**Screening crystals that contain aluminium by elastic constant C12**

Target: an elastic constant C12 of 142.0 GPa, within 5.0 GPa. The candidates are 12 crystals that contain aluminium. We run LDA calculations in GPAW, one crystal after another.

Earlier calculations cover the volume per atom of each candidate. The values are collected in this table.

```
candidate     structure  volume per atom (Å³)
AlBP2               R3m                15.527
Al2GaAs2P         I-4m2                21.568
AlAs               Pa-3                20.480
AlInO3              R32                10.298
Al2NiCu         Heusler                11.875
Al2NiCu          P4/mmm                11.872
AlIn2AsP2         I-4m2                23.762
AlCu3             Fm-3m                11.654
LiAlGe     half-Heusler                17.223
Al2AsP            P-4m2                21.196
AlAs           wurtzite                22.378
Al2AsP              R3m                21.203
```

Among crystals that contain aluminium, a larger volume per atom mostly goes with a lower elastic constant C12. This comes from earlier results. It helps us pick the next candidate. Candidate 1 is AlBP2. It gives 50.5 GPa. Since the value is too low, we look for a smaller volume per atom. AlCu3 has 11.654 Å³. It gives 163.7 GPa. Drawing a straight line through the last two results gives a volume per atom of about 12.396 Å³. We pick Al2NiCu (Heusler), whose volume per atom of 11.875 Å³ is closest. It gives 146.9 GPa. This crystal matches the target within the tolerance. The search is done.